The question considered here is which share of Nb replaced by V brings the lattice parameter b of TaNb3P4 (Cm) to 3.32 Å, to within 0.01 Å. It is answered by calculations in VASP with PBEsol. Runs were possible at 0, 33.3, 66.7 and 100 % only, and the discussion below is confined to these settings.

As a starting point, the calculation at 66.7 % gives 3.24 Å.

Because the value is too low and one run does not show which way to move, a second setting, 0 %, is tried. The result there is 3.32 Å. This lies within the tolerance, and the search therefore ends after two runs.